### Finding the biaxial strain in the (001) plane that gives TiPtSi2 (Pmn2_1) a set density

The biaxial strain in the (001) plane is sought at which the density of TiPtSi2 (Pmn2_1) comes to 7.758 g/cm³ (tolerance 0.010 g/cm³). Method: PBE in SIESTA. Runs can be made at 0, +1, +2 and +3 % only.

At +1 %: 7.852 g/cm³. The current value is too high. As stretching a crystal usually lowers its density, +2 % is the setting to try next. It gives 7.764 g/cm³. This matches 7.758 g/cm³ within the tolerance. The search ends after two runs.